For Mg (hcp) I wanted the pressure at which the basal-plane Drude plasma energy reaches 7.287 eV, within 0.003 eV. I searched for it with RPBE calculations in SIESTA 5.4.2. The available settings are 0, 2, 4, 6 and 8 GPa. No runs are possible between or beyond these values.

I began with a run at 4 GPa and got 7.281 eV. The result lies below the target, but one run says nothing about the direction, so I added a run at 0 GPa. That gave 7.365 eV. The target is enclosed by the results at 0 GPa and 4 GPa, so the next run was at 2 GPa. That gave 7.288 eV. Since this lies within the tolerance, no further runs were needed. The search took three runs in total. By interpolating between the runs, I place the exact target of 7.287 eV at about 2.29 GPa.

The runs described above appear in the table below, earliest first.

| pressure (GPa) | basal-plane Drude plasma energy (eV) |
|---|---|
| 4 | 7.281 |
| 0 | 7.365 |
| 2 | 7.288 |